Which of 14 crystals of space group P-3m1 that contain cadmium has a Debye temperature of 210.8 K, within 7.0 K? Debye temperature is calculated one candidate at a time with PET-OMat-S in UPET. Known mean atomic mass of the candidates:

\begin{tabular}{lr}
\hline
candidate & mean atomic mass (u) \\
\hline
CdNiSn2 & 102.13 \\
CaCdO2 & 46.12 \\
LuY2Cd3 & 115.00 \\
MgCd2Se2S & 73.19 \\
MnCdTe2 & 105.64 \\
Cd2SnS3 & 73.28 \\
Mg2CdBi2 & 115.80 \\
CdPb2Te2Se & 143.50 \\
Lu2YCd3 & 129.35 \\
CdPb2Te3 & 151.60 \\
LaCd2Ge2 & 101.80 \\
Cd3SeS2 & 80.05 \\
CdAuSn2 & 136.70 \\
Cd2SnTe2Se & 112.95 \\
\hline
\end{tabular}

Earlier results for crystals of space group P-3m1 that contain cadmium show that those with a higher mean atomic mass mostly have a lower Debye temperature. This guides the choice.

Start with CdPb2Te2Se. Its Debye temperature is 142.9 K.

That is too low, so the next candidate has a lower mean atomic mass: LuY2Cd3, with 115.00 u. It gives 215.4 K.

This crystal meets the target of 210.8 K within tolerance. Search ends.